Problem: at which biaxial strain in the (001) plane does the band gap of Si3Ge3N8 (Cc) reach 2.7 eV, to within 0.1 eV? This is answered by calculations with PBE in Quantum ESPRESSO. Restrict the search to -1.2, 0, +1.2 and +2.4 %, since these are the only settings at which runs can be carried out.

A first calculation at 0 % yields 3.2 eV.

Since the result exceeds the target and one run gives no direction, we next try +2.4 % and obtain 2.7 eV.

The result agrees with the target of 2.7 eV within the tolerance, so no further runs are needed.